# Selection of a crystal of prescribed mean nearest-neighbour distance from crystals that contain iron

For 11 crystals that contain iron, the mean nearest-neighbour distance is computed candidate by candidate with MACE-MPA-0 in MACE until one reaches 1.98 Å within 0.03 Å. Prior values of mean atomic mass for every candidate are given in the table below.

```
candidate  structure  mean atomic mass (u)
CaFeSO          Cmcm                  36.0
FeGePb      P4_2/mcm                 111.9
FeNiPdIr        Pmmm                 103.3
BaY2FeO6         R-3                  46.7
NdFe3B4           Pm                  44.4
Fe3Se4          C2/m                  69.1
Zn2Fe6BN      P4/mmm                  49.1
FeGe2         I4/mcm                  67.0
La2TiFeO6       Amm2                  47.8
FeCo2Ni         Pmm2                  58.1
Fe2SbAsO6        R3m                  40.4
```

The selection is guided by earlier results for crystals that contain iron: in these, mean atomic mass and mean nearest-neighbour distance mostly increase together.

The first candidate, Fe2SbAsO6, gives a mean nearest-neighbour distance of 1.92 Å.

The result is too low. Next is a crystal with a higher mean atomic mass: NdFe3B4, with 44.4 u. It gives 2.00 Å.

This is the crystal that was sought, and the search ends.